# Search among elemental crystals for a target Debye temperature

This section searches 12 elemental crystals for a Debye temperature of 615.5 K ± 10.0 K. Calculations use PET-MAD-S 1.6 in UPET 0.3.1, one candidate at a time.

The mean nearest-neighbour distance of each candidate is known from earlier calculations:

```
candidate  structure  mean nearest-neighbour distance (Å)
W                bcc                                 2.75
As             Pm-3m                                 2.71
Fe               fcc                                 2.40
Pt               fcc                                 2.79
Al               hcp                                 2.82
Ge           diamond                                 2.46
Ge          P4_32_12                                 2.49
Y                fcc                                 3.61
Ge             Pm-3m                                 2.67
Rh               fcc                                 2.69
Nb               bcc                                 2.87
Sb              R-3m                                 2.92
```

The choice of the next candidate follows a trend seen in earlier results for elemental crystals: a larger mean nearest-neighbour distance mostly comes with a lower Debye temperature. The first candidate is Pt. Its Debye temperature is 159.3 K. Too low. Next candidate with a smaller mean nearest-neighbour distance: Fe (2.40 Å), result 615.2 K. This crystal is the one that was looked for.